Here is the question. At which strain along [0001] under uniaxial stress does the uniaxial stress of AuSn (NiAs type) reach 1.0 GPa, within 0.2 GPa? We answer it with PBEsol calculations in VASP. The catch is that runs exist for -1.5, -0.75, +0.75 and +1.5 % and for nothing in between.

We start at +1.5 %. The result is 1.9 GPa.

The value came out too high. What we know is that more stretching needs more tensile stress. So -0.75 % is the sensible next step. It gives -1.1 GPa.

From a straight line through the last two runs, the target sits at roughly +0.83 %. Running at +0.75 %, the closest option, gives 1.0 GPa.

This is close enough to 1.0 GPa. We are done, after three runs.